The aim was to find the share of Ga replaced by Zn that brings the lattice parameter a of Ga2Te5 (I4/m) to 8.11 Å, within 0.01 Å. I calculated it with r2SCAN in the unnamed code. I can only run the calculation at the following settings: 0, 6.25, 12.5 and 25 %.

I started at 0 %, which gives 8.15 Å. My first run used a setting at one end of the range, and its value came out too high. That leaves only the settings on one side, so I ran 12.5 % next. It gives 8.06 Å. Drawing a straight line through the last two points puts the target at about 5.6 %. At 6.25 %, the closest available setting, the result is 8.11 Å. With this result the search is finished, after three runs in total.